Using PBE in VASP, we look for the strain along [001] under uniaxial stress at which the minimum optical phonon frequency of VCoSi (half-Heusler) comes to 296.41 cm⁻¹, with a tolerance of 1.00 cm⁻¹. Only the settings 0, +1, +2 and +3 % are open to us for calculations.

At +3 %, our first run yields 270.55 cm⁻¹. I start at one end of the range, and the result falls short. This leaves settings on one side only. With +1 %, the value becomes 288.22 cm⁻¹. The last two runs suggest, by a straight line, that the target lies at about +0.1 %. We therefore run at 0 %, the closest available choice, and get 296.47 cm⁻¹. This meets the target of 296.41 cm⁻¹ within the tolerance, and the search finishes after three runs.